**Picking one of the crystals that contain tellurium by its effective hole mass**

Which of these 8 crystals that contain tellurium has an effective hole mass of 0.267 mₑ, within 0.020 mₑ? To find out, I calculate the effective hole mass for one candidate at a time with TASK in VASP. Before these calculations, the structures had been relaxed with r2SCAN. From earlier calculations, the band gap of each candidate is already known. Here they are:

```
candidate      structure  band gap (eV)
Mg2Zn3TeS4           R3m           1.66
Zn2TeSe            I-42d           2.62
Mg2AlAuTe4         I-42m           2.35
HfRuTe      half-Heusler           0.74
Mg2AlAgTe4         I-42m           3.31
ZnCdHgTe3           Imm2           1.14
TeSO6                R-3           2.28
LiInTe2             P3m1           1.21
```

What helps here is that, for crystals that contain tellurium, earlier results show a larger band gap mostly going with a larger effective hole mass. I picked candidates on that basis.

The first candidate was TeSO6, with an effective hole mass of 2.375 mₑ. Too high, so the search moved to a smaller band gap. The next candidate, HfRuTe with 0.74 eV, gave 0.274 mₑ. Since that is close enough to 0.267 mₑ, this crystal is the one the search was meant to find, and the search ends after two runs.